We look for the biaxial strain in the (001) plane at which CaF2 (fluorite) has a band gap of 7.341 eV. A deviation of up to 0.007 eV is accepted. The calculations use PBE+D3(BJ) in Quantum ESPRESSO 7.5. The available settings are limited to -3, -2, -1 and 0 %.

The first run is at 0 %. It gives 7.275 eV. The first run was made at a setting at one end of the range, and its value was too low, so only settings on one side remain. The next run therefore uses -1 %, which gives 7.326 eV. The last step helped but did not go far enough. The next run, at -2 %, goes further. It gives 7.361 eV. The search ends without a match. The target 7.341 eV falls between the results of the neighbouring settings -2 % and -1 %. Neither lies within the tolerance. The best of the two is -1 %, at 7.326 eV. Interpolating linearly, the target would be reached near -1.4 %.